Which of 11 crystals of space group P4mm has a transverse speed of sound of 2.98 km/s, within 0.08 km/s? The transverse speed of sound is calculated with PET-MAD-S 1.6 in UPET, one candidate at a time. Previous calculations have established the mean nearest-neighbour distance of all the candidates, which are summarised in the table below.

```
candidate   mean nearest-neighbour distance (Å)
CuAu2Sn                                   2.676
TiNbPtRu                                  2.668
Na2Mg2SbP                                 2.808
NbWSi2Ge2                                 2.664
NbAlPtRu                                  2.623
K2Ag2TeSe                                 3.044
Th2BrN2Cl                                 2.655
Ba2VSbN4                                  2.158
Ba2Zr2N3F3                                2.245
TiAlRhRu                                  2.609
Cs2Na2TeS                                 3.184
```

Earlier results for crystals of space group P4mm show that those with a larger mean nearest-neighbour distance mostly have a lower transverse speed of sound, and this guides the choice among the candidates. Beginning with NbAlPtRu, the transverse speed of sound is found to be 2.39 km/s. Too low, then. Moving to a smaller mean nearest-neighbour distance leads to Ba2Zr2N3F3 (2.245 Å), for which the calculation returns 2.95 km/s. That matches the target of 2.98 km/s, so this crystal is the one being looked for.